Our task is to find the strain along [001] under uniaxial stress that brings the volume per atom of Sc2TaNbO8 (P2) to 11.45 Å³, within 0.01 Å³. Each trial is a calculation with PBEsol, run in Quantum ESPRESSO. The available settings are limited to -2.25, -1.5, -0.75 and 0 %. Other settings cannot be computed.

The first run, at 0 %, gives 11.53 Å³. Here the result is too high. Since stretching a crystal usually gives it more volume, we can tell where to look rather than guess. The next run uses −0.75 %, and it yields 11.49 Å³.

A linear estimate from the last two runs puts the target at about −1.50 %. The closest setting we can use is −1.5 %, and it gives 11.46 Å³. That is close enough to 11.45 Å³, and we can stop here.